Calculations with PBE in GPAW serve to find the strain along [11-20] under uniaxial stress at which the volume per atom of Si (P6_3/mmc) equals 20.573 Å³ within 0.010 Å³. Calculations are available only at 0, +0.5, +1 and +1.5 %.

The first run, at 0 %, gives 20.502 Å³. The result is too low, and because stretching a crystal usually gives it more volume, the search moves to +1 %, where the value is 20.631 Å³.

By a linear estimate from the last two runs, the target lies at about +0.55 %. The nearest setting, +0.5 %, yields 20.567 Å³. The search thus ends after three runs, the target of 20.573 Å³ being met within the tolerance.

The runs described above are listed below in the order in which they were made.

| strain (%) | volume per atom (Å³) |
|---|---|
| 0 | 20.502 |
| 1 | 20.631 |
| 0.5 | 20.567 |